The task was to identify, among 12 point defects in crystals that contain carbon, a crystal with a substitution energy of 1.708 eV ± 0.100 eV. I calculated candidates one by one using MACE-MPA-0+D3(BJ) in MACE 0.3.16.

The distance to the site's neighbours of each candidate is known from earlier calculations and is listed below.

| candidate | crystal structure | defect | mean distance to neighbours (Å) |
|---|---|---|---|
| MgCO3 | R-3c | N-doped, cell of 30 atoms | 1.2809 |
| ZrSiC2 | R3m | Ga-doped, cell of 28 atoms | 2.2076 |
| C | Ia-3 | Al-doped, cell of 32 atoms | 1.8745 |
| LiC | Immm | B-doped, cell of 32 atoms | 1.3792 |
| Si3Sn2C5 | R3m | Bi-doped, cell of 30 atoms | 2.3153 |
| SiC | zinc blende | B-doped, cell of 32 atoms | 1.9108 |
| Si5SnC6 | Cm | Al-doped, cell of 24 atoms | 2.0117 |
| HfSiC2 | P3m1 | Al-doped, cell of 32 atoms | 2.0954 |
| Na2PdC2 | P-3m1 | B-doped, cell of 30 atoms | 1.3846 |
| GeC | P3m1 | P-doped, cell of 30 atoms | 2.2500 |
| Mg2C3 | Pnnm | Y-doped, cell of 40 atoms | 2.4046 |
| SnC | zinc blende | Bi-doped, cell of 32 atoms | 2.3175 |

Earlier results for point defects in crystals that contain carbon link the two properties: a larger distance to the site's neighbours mostly means a lower substitution energy. I pick the candidate accordingly. Starting candidate: B-doped LiC, result 1.984 eV. Since the value exceeds the target, I took Al-doped C, whose distance to the site's neighbours is larger at 1.8745 Å. The result was 3.016 eV. Contrary to the rule of thumb, Al-doped C lies further from the target. The distance to the site's neighbours is evidently not all that counts, and I went on with further candidates. To bring the value down, I picked Ga-doped ZrSiC2, with a larger distance to the site's neighbours (2.2076 Å), and got 0.514 eV. From a straight line through the last two results, the target lies at a distance to the site's neighbours of about 2.0486 Å. The run for Al-doped Si5SnC6, the nearest remaining candidate at 2.0117 Å, gave 0.499 eV. The result for Al-doped Si5SnC6 moved away from the target, against the rule of thumb, so distance to the site's neighbours alone does not settle the matter. I continued the search. To bring the value up, I picked B-doped SiC, with a smaller distance to the site's neighbours (1.9108 Å), and got 1.771 eV. This is the crystal the search was meant to find, and no further candidates need checking.